The thickness of a film with (11-20) faces at which the electron affinity of Cd4Te3Se (R3m) reaches 3.61 eV, within 0.03 eV, was determined from PBE calculations performed with VASP. Runs can be performed only at the settings 4.6, 6.9, 9.2 and 11.5 Å, and no intermediate values are accessible.

A value of 4.10 eV resulted from the initial run at 9.2 Å.

A second run at 4.6 Å was made to determine the direction, since the first value was too high. It yielded 3.60 eV. With this value, the target is reproduced within the tolerance, and the search was terminated.